# Matching a set mean nearest-neighbour distance across crystals of three elements

Among 12 crystals of three elements, one with a mean nearest-neighbour distance of 2.1888 Å is sought. The tolerance is 0.0300 Å. Calculations run one by one with UPET and PET-OMat-S.

For each candidate, the mean atomic mass is known in advance:

| candidate | structure | mean atomic mass (u) |
|---|---|---|
| Pb5TeSe4 | C2/m | 148 |
| Ga2AsN | P-4m2 | 57 |
| FeNiRh2 | P-6m2 | 80 |
| Pd2SiGe | Pmma | 78 |
| MnAlRu2 | Heusler | 71 |
| CoCuGe2 | Pmn2_1 | 67 |
| Nb5WMo4 | P4/mmm | 103 |
| Ti6ZnNi | Pm-3 | 51 |
| In4Au3Sn2 | P-3m1 | 143 |
| Ta5NbW6 | Cm | 175 |
| Ge2SnTe3 | P4/mmm | 108 |
| Ti3C2F | P-4m2 | 31 |

This search draws on earlier results for crystals of three elements. In those, the mean nearest-neighbour distance was mostly larger when the mean atomic mass was higher. The next candidate is chosen accordingly. The first candidate is FeNiRh2. Its mean nearest-neighbour distance comes out as 2.5561 Å. The value is too high. The search moves to a lower mean atomic mass. For Ti3C2F, with 31 u, the result is 2.1971 Å. This result meets the target of 2.1888 Å. The search ends with this crystal.